The task is to find a crystal with a band gap of 3.322 eV, within 0.100 eV, among 10 crystals that contain aluminium. The band gap of each candidate is computed separately with LDA in SIESTA. The geometries used here come from an earlier relaxation with rev-vdW-DF2. For all candidates, the mean atomic mass is available beforehand:

\begin{tabular}{lrr}
\hline
candidate & structure & mean atomic mass (u) \\
\hline
AlB3AsN3 & Imm2 & 22 \\
AlB3SbN3 & Imm2 & 28 \\
AlSb2PTe5 & P3m1 & 104 \\
AlIn3B2N6 & Amm2 & 40 \\
AlBN2 & Pmmn & 16 \\
Al3B5N8 & Pmm2 & 15 \\
AlGaB2P4 & Pmm2 & 30 \\
Al2Ge2O5 & P-3m1 & 31 \\
AlBP2 & C2/m & 25 \\
GaAlN2 & Pmma & 31 \\
\hline
\end{tabular}

Earlier results for crystals that contain aluminium show that those with a higher mean atomic mass mostly have a smaller band gap. This guides the choice of the next candidate.

The first candidate is GaAlN2. Its band gap comes out as 1.512 eV. The result falls short of the target. We therefore choose Al3B5N8, whose mean atomic mass is lower (15 u), and obtain 3.487 eV. A straight line through the last two results puts the target at a mean atomic mass of about 16 u. Of the remaining candidates, AlBN2 comes nearest (16 u). It gives 3.284 eV. The result meets the target of 3.322 eV, so this is the crystal that was looked for.